### Tuning the volume per atom of Ni4Si3Ge (Pm) by biaxial strain in the (001) plane

To establish the biaxial strain in the (001) plane that gives Ni4Si3Ge (Pm) a volume per atom of 11.93 Å³, within 0.03 Å³, a series of PBEsol calculations is run in GPAW. Calculations are available only at -2.4, -1.2, 0, +1.2 and +2.4 %.

Initially, a run is made at +2.4 %. It returns 12.44 Å³. Stretching a crystal usually gives it more volume, as is known. As the value so far is too high, the search continues with +1.2 %, which produces 12.31 Å³. A straight line through the two most recent results suggests the target near −2.3 %. The closest available setting is at −2.4 %, and there the value is 11.93 Å³. The value is thus close enough to the target of 11.93 Å³, and the search concludes.